## Selection of a crystal with a given minimum optical phonon frequency from crystals of space group R3

Among 17 crystals of space group R3, a crystal with a minimum optical phonon frequency of 82.7 cm⁻¹ (tolerance 4.0 cm⁻¹) is sought. Candidates are calculated one after the other with MACE-MPA-0 using MACE.

Values of the bulk modulus are available for all candidates from earlier calculations. They are set out in the following table.

```
candidate   bulk modulus (GPa)
Li2TiWO6                 103.2
ZnSiBi2O6                 94.4
FeCo3Si4                 238.4
Sc2AlInSe6                60.6
Al3GaO6                  225.7
AlCuSn2O6                165.6
Ni4P3S5                  104.5
Ti2AgSbO6                 35.7
MgGeSn2O6                126.1
Ir4Si3Ge                 272.1
GdAlGa2O6                162.7
Ga5SbAs4P2                55.2
La2LuInO6                120.6
Mn3FeGe4                 107.9
ZnCuPb2O6                123.3
Ni2CuTeO6                167.3
GaIn6Sb7                  42.0
```

Among crystals of space group R3, those with a higher bulk modulus have mostly been found to have a higher minimum optical phonon frequency as well. The choice is guided accordingly.

The first crystal calculated is Al3GaO6, with a minimum optical phonon frequency of 209.3 cm⁻¹. Too high a value calls for a lower bulk modulus, and Ti2AgSbO6, with 35.7 GPa, is calculated next, yielding 81.2 cm⁻¹. This is the crystal that was sought, and the search ends after two runs.